At what biaxial strain in the (001) plane is the minimum direct gap of ZrO2 (P4_2/nmc) equal to 4.30 eV, within 0.01 eV? We settle this with PBEsol calculations in GPAW 26.7.0. Keep in mind that the runs are limited to -2.4, -1.6, -0.8 and 0 %.

A first run at 0 % comes out at 4.13 eV.
We started at the edge of the range and landed too low. From here the search can only go one way, so we try -0.8 %. This gives 4.18 eV.
A linear estimate from the last two points puts the target near -2.72 %, so we run at -2.4 %, the closest setting, and get 4.29 eV.
This lands close enough to 4.30 eV, and we stop.